Among 15 crystals that contain mercury, we want one whose Young's modulus is 204 GPa, within 6 GPa. The Young's modulus is calculated for each candidate in turn, with MACE-MPA-0 in MACE 0.3.16.

Here is the volume per atom of each candidate, taken from earlier calculations:

```
candidate     structure  volume per atom (Å³)
Mg3ZnHg2Se6          P1                 27.75
EuLu3Cd2Hg2       P-4m2                 25.66
MgHg4S5             R3m                 26.32
ZnHgTeSe           P3m1                 30.21
Hg6SeS5            P3m1                 27.77
Cu3HgC            Pm-3m                 12.81
Mg4HgSe2S3          R3m                 25.57
Mg2GaIn2Hg           Pm                 23.02
Hf2ZnHgO6           R-3                 12.67
Ta2Hg2O7          Fd-3m                 13.58
Al2Cd3HgPd2          Pm                 19.53
Mg5HgTe2Se3S         Cm                 29.38
HgO            wurtzite                 18.66
Mg2HgS3            P3m1                 24.52
GaCuHg2Se3S          Cc                 25.56
```

Earlier results for crystals that contain mercury show that a larger volume per atom mostly goes with a lower Young's modulus. We use that to guide the choice. Starting with Mg3ZnHg2Se6, we get a Young's modulus of 45 GPa. Below target, so on to Hf2ZnHgO6, where the volume per atom is smaller (12.67 Å³). It gives 203 GPa. So this is the one, and the search ends here.